The share of Mo replaced by Ti at which the volume per atom of MoB2 (P6/mmm) equals 8.58 Å³, to within 0.02 Å³, is found by calculations in Quantum ESPRESSO 7.5 with PBEsol. Admissible settings: 0, 33.3, 66.7 and 100 %. No intermediate values can be computed.

The first run, at 100 %, gives 8.37 Å³. The first run used a setting at one end of the range, and its value was too low. Only settings on one side remain, so the next run uses 33.3 %. It gives 8.53 Å³.

A straight line through the last two runs reaches the target at about 12 %. The nearest available setting is 0 %, which gives 8.61 Å³. Between 0 % and 33.3 % there is no further setting, and the target 8.58 Å³ falls between their results. Neither is within the tolerance. The best available setting is 0 %, which gives 8.61 Å³. Interpolating linearly gives an estimate of about 12 %.